### Screening crystals with the zinc-blende structure for a given transverse speed of sound

The goal is a crystal with a transverse speed of sound of 2.757 km/s. A deviation of up to 0.100 km/s is accepted. There are 11 crystals with the zinc-blende structure to choose from. We calculate them one by one with r2SCAN+D4 in VASP. For each candidate, the mean nearest-neighbour distance is known from earlier work. The table collects these results.

| candidate | mean nearest-neighbour distance (Å) |
|---|---|
| ZnSe | 2.443 |
| InP | 2.548 |
| MgTe | 2.787 |
| GaSb | 2.645 |
| BeS | 2.103 |
| GaBi | 2.739 |
| AlN | 1.886 |
| GaP | 2.352 |
| InN | 2.161 |
| GaAs | 2.443 |
| BeSe | 2.230 |

Among crystals with the zinc-blende structure, earlier results link a larger mean nearest-neighbour distance to a lower transverse speed of sound in most cases. This guides the search.

We start with BeS. The calculated transverse speed of sound is 5.423 km/s. This lies above the target. We therefore try GaSb, whose mean nearest-neighbour distance is larger, at 2.645 Å. Its result is 2.389 km/s. The last two results suggest, on a straight line, a mean nearest-neighbour distance of about 2.579 Å. So InP comes next, with 2.548 Å. It gives 2.711 km/s. This meets the target of 2.757 km/s, so the search ends here.